**Finding the biaxial strain in the (001) plane that gives Mn4Al5Co (P4/mmm) a chosen reflectance at 589 nm**

I tried to determine the biaxial strain in the (001) plane at which Mn4Al5Co (P4/mmm) reaches a reflectance at 589 nm of 48.47 %, allowing a deviation of 0.09 %. All runs were done with r2SCAN in VASP 6.6.1. My calculations are limited to the settings -0.5, 0, +0.5 and +1 %.

I began with a run at 0 %, which gave 49.14 %. The value was above the target, but with only one run I did not know in which direction to change the setting. I therefore tried -0.5 % next and got 49.67 %.

I drew a straight line through my last two results, which crosses the target near +0.63 %. The nearest setting available was +0.5 %, giving 48.51 %. That is close enough to the target of 48.47 %, and the search ended after three runs.